## Search over biaxial strain in the (001) plane for the target density of ScNbO4 (P2/c)

At which biaxial strain in the (001) plane does the density of ScNbO4 (P2/c) come to 4.53 g/cm³, within 0.01 g/cm³? Calculations with CHGNet 0.3.0 in the chgnet package answer this. Runs are available only at the following settings: 0, +1, +2 and +3 %.

At 0 %, the first result is 4.62 g/cm³. The current value is too high. Since stretching a crystal usually lowers its density, the next run uses +1 %. It gives 4.58 g/cm³. From a straight line through the two latest results, the target falls at roughly +2.2 %. The closest available setting is +2 %. It yields 4.54 g/cm³. This is within tolerance of the target, and the search ends.